The task was to identify, among 10 films with (010) faces, a crystal with a surface energy of 1.20 J/m² ± 0.07 J/m². I calculated candidates one by one using SevenNet-l3i5+D3(BJ) in SevenNet. I start from the mean nearest-neighbour distance of the candidates, which earlier calculations have already determined. The values are listed below.

```
candidate	crystal structure	film	mean nearest-neighbour distance (Å)
Zn2SeS(010)	Pmc2_1	20.2 Å	2.355
AlInAsP(010)	Cc	4.1 Å	2.406
AlGaBP3(010)	Imm2	5.4 Å	2.129
Mg2ZnHgSe4(010)	Cm	10.5 Å	2.506
ZrSi3O8(010)	Cmmm	9.5 Å	1.782
HfO2(010)	P2_1/c	10.4 Å	2.025
Al2SiGeO7(010)	Cm	3.9 Å	1.766
MgZn3O4(010)	Cm	6.5 Å	1.926
MgZn2O3(010)	Imm2	14.7 Å	1.953
Os2P2NCl(010)	Pc	11.2 Å	2.076
```

I guide the choice by a trend seen in earlier results for films with (010) faces: those with a larger mean nearest-neighbour distance mostly have a lower surface energy.

My first calculation was for Al2SiGeO7(010). It gave 2.33 J/m². To bring the value down, I picked AlGaBP3(010), with a larger mean nearest-neighbour distance (2.129 Å), and got 1.23 J/m². This crystal is the one I was looking for.